The strain along [0001] under uniaxial stress is sought at which Al4Ga4AsP7 (P3m1) has a minimum direct gap of 1.12 eV, with a tolerance of 0.01 eV. Calculations with PBEsol in Quantum ESPRESSO 7.5 decide the question. Calculations are available only at the following settings: -1, -0.5, 0, +0.5 and +1 %.

Starting at 0 %, the result is 1.18 eV.

The value is above the target. To find which way the setting must move, a second run is made at −0.5 %, which gives 1.15 eV.

A straight line through the two most recent runs puts the target at roughly −1.00 %. The next run uses −1 %, the closest possible setting, and yields 1.12 eV.

The result lies within the tolerance, so the search ends here.